## Finding a crystal with a wanted maximum zone-centre phonon frequency without LO shift among crystals of space group Cmmm

In this example, the question is which of 9 crystals of space group Cmmm has a maximum zone-centre phonon frequency without LO shift of 864.87 cm⁻¹, within 9.00 cm⁻¹. We calculate the maximum zone-centre phonon frequency without LO shift for one candidate at a time, using r2SCAN in the unnamed code.

From earlier calculations we already know the mean nearest-neighbour distance of each candidate. The table lists them.

| candidate | mean nearest-neighbour distance (Å) |
|---|---|
| AlMoO4 | 1.8948 |
| GaMoO4 | 1.9324 |
| SnSiO4 | 1.8329 |
| TaIrO4 | 1.9966 |
| MgBeC4 | 1.4884 |
| Si2GeSnO8 | 1.8188 |
| Ta3NbC4 | 2.2246 |
| InMoO4 | 1.9781 |
| TiW | 2.7368 |

Since earlier results for crystals of space group Cmmm show that a larger mean nearest-neighbour distance mostly comes with a lower maximum zone-centre phonon frequency without LO shift, the mean nearest-neighbour distance gives us a hint about where to look. First on the list is Ta3NbC4, which gives a maximum zone-centre phonon frequency without LO shift of 670.53 cm⁻¹. Because the result is too low, we choose TaIrO4, whose mean nearest-neighbour distance of 1.9966 Å is smaller. Its result is 752.37 cm⁻¹. Next, we draw a straight line through the last two results. It meets the target near a mean nearest-neighbour distance of 1.6832 Å, so we take Si2GeSnO8, the closest remaining candidate at 1.8188 Å, and get 892.39 cm⁻¹. From the last two results, a linear estimate points to a mean nearest-neighbour distance of roughly 1.8537 Å. We try SnSiO4, whose mean nearest-neighbour distance of 1.8329 Å is nearest, and obtain 858.33 cm⁻¹. Here we have found the crystal we wanted, after four runs.